Which of the 8 crystals of space group C2/m reaches an effective hole mass of 1.42 mₑ, within 0.10 mₑ, follows from calculations with AM05 in SIESTA, run for one candidate at a time. Earlier calculations give the minimum direct gap of each candidate, as the following table lists.

\begin{tabular}{lr}
\hline
candidate & minimum direct gap (eV) \\
\hline
HfWO5 & 1.98 \\
Al2O3 & 4.74 \\
Li3Hg2SbO6 & 1.02 \\
TiO2 & 2.95 \\
Mg4Te2SeS & 0.55 \\
AgSbO2 & 1.68 \\
AgBiO2 & 1.82 \\
TlBiTeSe & 0.35 \\
\hline
\end{tabular}

Earlier results for crystals of space group C2/m show that those with a larger minimum direct gap mostly have a larger effective hole mass. This guides the choice of candidates.

1. Starting with Li3Hg2SbO6, the search obtains 1.26 mₑ.
2. That is too low, so the next candidate has a larger minimum direct gap: AgSbO2, with a minimum direct gap of 1.68 eV. It gives 1.37 mₑ.

The search ends here, after two runs, with this crystal as the answer.